Finding the biaxial strain in the (001) plane at which TiAlNi2 (Heusler) reaches a target volume per atom

We sought the biaxial strain in the (001) plane at which the volume per atom of TiAlNi2 (Heusler) reaches 12.513 Å³, within 0.010 Å³, using PBEsol calculations in Quantum ESPRESSO 7.5. Within this study, runs can be made at -1.6, -0.8, 0, +0.8 and +1.6 % and at no other setting.

At 0 %, the initial calculation yields 12.359 Å³. At this stage the result was too low. It is known that stretching a crystal usually gives it more volume, so +0.8 % was chosen next, giving 12.439 Å³. Linear estimation from the last two results places the target near +1.54 %, so we ran +1.6 %, which yields 12.513 Å³. No further settings were tried, as this value falls within the tolerance. The search thus required three runs.